Which of 13 films that contain indium has a surface energy of 0.668 J/m², within 0.040 J/m²? The surface energy is calculated with PET-OMat-S in UPET, one candidate at a time.

Before the search, the mean nearest-neighbour distance of each candidate is known from previous calculations, as listed below.

```
candidate          crystal structure    film  mean nearest-neighbour distance (Å)
AlIn2Sb3(100)                  I-4m2   6.8 Å                                2.788
Al2GaIn2P5(11-20)                R3m   8.0 Å                                2.394
InAgO2(11-20)                   R-3m   4.9 Å                                2.067
InAlSb2(110)                   I-42d   6.7 Å                                2.729
MgTiIn2N4(11-20)               P-6m2   5.3 Å                                2.026
InNi3Bi(11-20)                 P-6m2   8.5 Å                                2.542
Al2GaInSb4(010)                   Cm  11.0 Å                                2.704
Ga3In2As5(100)                    C2   9.2 Å                                2.567
Sc3InN4(010)                  P2_1/m   8.1 Å                                2.136
SrIn2Pt(001)                    Cmcm  16.0 Å                                2.887
LuZnInNi(110)                  F-43m   9.1 Å                                2.692
Al4InSb5(11-20)                  R3m   6.7 Å                                2.704
In3AsPN(11-20)                  P3m1   8.0 Å                                2.368
```

Guide for the search: in earlier results for films that contain indium, a larger mean nearest-neighbour distance mostly came with a lower surface energy.

1. For the first candidate, Sc3InN4(010), the result is 2.289 J/m².
2. This is too high, so the next candidate has a larger mean nearest-neighbour distance: AlIn2Sb3(100), at 2.788 Å. It gives 0.417 J/m².
3. The value falls short of the target. A crystal with a smaller mean nearest-neighbour distance is next, Al2GaInSb4(010) with 2.704 Å, and it gives 0.454 J/m².
4. Below the target: the next choice is InNi3Bi(11-20), with a smaller mean nearest-neighbour distance of 2.542 Å, giving 0.749 J/m².
5. From a straight line through the two latest results, the target lies at a mean nearest-neighbour distance of roughly 2.586 Å. We take Ga3In2As5(100), with 2.567 Å, and obtain 0.666 J/m².

This crystal is the one sought, and the search ends.